The task is to find, among 10 lanthanum-doped crystals, a crystal with a change in volume per atom of 2.4 %, to within 0.2 %. Each candidate is calculated separately with r2SCAN in the unnamed plane-wave code.

Before we begin, it helps to see what is known. Earlier calculations give the following distances to the site's neighbours for the candidates.

| candidate | crystal structure | defect | mean distance to neighbours (Å) |
|---|---|---|---|
| LiNbO3 | R3c | La-doped, cell of 40 atoms | 2.35 |
| YScInN3 | P3m1 | La-doped, cell of 36 atoms | 2.47 |
| ThSbTe | P4/nmm | La-doped, cell of 24 atoms | 3.34 |
| SrCu2O3 | Pmmn | La-doped, cell of 48 atoms | 2.56 |
| YCuO2 | R-3m | La-doped, cell of 28 atoms | 2.42 |
| ThSiO4 | I4_1/amd | La-doped, cell of 48 atoms | 2.48 |
| HfB2 | P6/mmm | La-doped, cell of 54 atoms | 2.61 |
| YNi | Pnma | La-doped, cell of 32 atoms | 2.95 |
| Mg2Zn3CdO6 | Cm | La-doped, cell of 36 atoms | 2.27 |
| BaMoO3 | cubic perovskite | La-doped, cell of 40 atoms | 2.78 |

In earlier results for lanthanum-doped crystals, crystals with a larger distance to the site's neighbours mostly show a smaller change in volume per atom. The choice of candidate follows this trend. The search opens with La-doped Mg2Zn3CdO6, whose change in volume per atom turns out to be 4.4 %. We are above the target, so the next crystal should have a larger distance to the site's neighbours. La-doped HfB2 fits, with 2.61 Å, and gives 2.5 %. We are now within the tolerance, so this is the crystal the search was meant to find.